Here is the search for a density of 7.422 g/cm³, within 0.200 g/cm³, among 12 crystals of four elements. The density was calculated for one candidate at a time, with rev-vdW-DF2 in VASP 6.6.1. The table below lists each candidate together with its mean atomic mass, known beforehand.

\begin{tabular}{lrr}
\hline
candidate & structure & mean atomic mass (u) \\
\hline
HfVSe2S2 & P3m1 & 75 \\
GeSnBi4Te8 & C2/m & 146 \\
Cd2Si2As3Cl3 & Cm & 61 \\
TaPt3Se7S & P3m1 & 113 \\
Al3NiCuPt & P4mm & 66 \\
AlAsPN & P3m1 & 37 \\
Ge2Sn3Pb3C4 & P3m1 & 98 \\
InBSbP & R3m & 70 \\
BaSnPCl & R3m & 81 \\
Cd3Bi2S2Cl8 & C2/m & 74 \\
ReMoSeS3 & Pmm2 & 76 \\
WMo3Te5Se3 & Pm & 112 \\
\hline
\end{tabular}

Earlier results for crystals of four elements show that those with a higher mean atomic mass mostly have a higher density, and I used that to guide the choice.

1. Cd3Bi2S2Cl8 was calculated first and gave a density of 4.652 g/cm³.
2. That is too low, so the next candidate had a higher mean atomic mass: TaPt3Se7S, at 113 u. It gave 8.780 g/cm³.
3. Going by a straight line through the last two results, the target should lie at a mean atomic mass near 100 u. I chose Ge2Sn3Pb3C4 (98 u), the closest of those not yet tried, and got 7.457 g/cm³.

So this is the crystal in question, and the search ended after three runs.